Which of 11 crystals that contain oxygen has a band gap of 3.619 eV, within 0.100 eV? We calculated the band gap with B1WC in VASP, one candidate at a time. The structures entering these calculations had been optimized with HSE06. The mean atomic mass of each candidate is already known and is listed below.

```
candidate  structure  mean atomic mass (u)
SiGeO4          P2_1                 27.45
HfCdO3           R-3                 67.78
SiO2        P6_3/mmc                 20.03
SrO        NiAs type                 51.81
ZnGa2O4       spinel                 38.40
CdPbO3           R-3                 73.52
ScVO4       I4_1/amd                 26.65
ScTaPb2O6     P2_1/c                 73.63
CuScO2          R-3m                 35.12
TiSiO4          P2_1                 23.32
ZrSiO4      I4_1/amd                 30.55
```

Earlier results for crystals that contain oxygen show that those with a higher mean atomic mass mostly have a smaller band gap. This trend was used to guide the choice among the candidates. The first candidate, ScVO4, gives a band gap of 4.078 eV. Since the result is too high, ZrSiO4, whose mean atomic mass is higher at 30.55 u, was calculated next, giving 6.296 eV. Contrary to the rule of thumb, the result for ZrSiO4 moved away from the target, indicating that the mean atomic mass is not the only factor. With the value above the target, the search moved to HfCdO3, a crystal with a higher mean atomic mass (67.78 u), which gives 4.337 eV. The value lies above the target. The next candidate, ScTaPb2O6, has a higher mean atomic mass of 73.63 u and gives 3.596 eV. The result lies within the tolerance, and this crystal is therefore the one sought.